The goal is to find the biaxial strain in the (100) plane at which the density of BiSb3Te5Se (Cm) comes to 6.737 g/cm³, give or take 0.010 g/cm³. The tool for this is PBE+D3, run in CP2K. The calculations could be run only at -4.5, -3, -1.5 and 0 %.

A first run at 0 % returns 6.594 g/cm³. So far the value is too low. Physics tells us that stretching a crystal usually lowers its density. That points the search toward −3 %. The run there gives 6.743 g/cm³. That is within the tolerance, so the search ends here.